Dependence of the volume per atom of MgSiGeSnN4 (Cm) on biaxial strain in the (001) plane

We determine the biaxial strain in the (001) plane at which the volume per atom of MgSiGeSnN4 (Cm) reaches 12.77 Å³, within 0.03 Å³, using PET-OMAD-S calculations in UPET. Calculations are available only at -1, 0, +1 and +2 %.

The calculation at 0 %, the starting point, gives 12.59 Å³.

It is known that stretching a crystal usually gives it more volume. As the result was too low, the search moved to +1 % and obtained 12.78 Å³.

This result lies within the tolerance, which ends the search after two runs.